Finding the share of Te replaced by Se that gives CdTe (zinc blende) a target lattice parameter a

Using the unnamed code at the PBE level, we searched for the share of Te replaced by Se giving CdTe (zinc blende) a lattice parameter a of 6.4178 Å, within 0.0200 Å. The settings open to us are limited to 0, 25, 50, 75 and 100 %.

We started at 100 %, which gives 6.1958 Å. Starting from an extreme setting gave a value below the target. That leaves only the settings on one side, and 50 % comes next, at 6.4080 Å. This is close enough to 6.4178 Å, and the search ends after two runs.